Problem: which of 15 sheets that contain selenium has an electron affinity of 4.4 eV, within 0.1 eV? The electron affinity is calculated for one candidate at a time with HSEsol in VASP. All geometries come from an earlier relaxation with PBEsol. Before starting, we collect the band gap of each candidate from earlier calculations in a table.

```
candidate      band gap (eV)
Hf2TeSeS2              1.081
In2Sb6Te5Se6S          0.888
Ge4SeS3                1.662
Sb2TeSe2               1.166
Sb2Te2Se               0.899
SnPHSe3                2.001
Sc2TeSe2               1.726
Zr2Hf2TeSe3S4          0.619
Hf4SeS7                1.704
WMoSe4                 2.051
Bi2TeSe2               1.604
Zr2SeS3                1.425
BiSbSe3                1.063
In2SbAsTe3Se3          0.875
W3MoSe8                2.089
```

Among sheets that contain selenium, earlier results show that the electron affinity is mostly smaller where the band gap is larger. This rule guides the search.

1. We begin with WMoSe4 and obtain 3.6 eV.
2. As the value falls short of the target, the next candidate should have a smaller band gap. This is Zr2SeS3, at 1.425 eV, which gives 5.1 eV.
3. A straight line through the last two results puts the target at a band gap of about 1.717 eV. Of the remaining candidates, Sc2TeSe2 (1.726 eV) comes nearest and gives 4.4 eV.

This is the crystal we were looking for, so the search ends.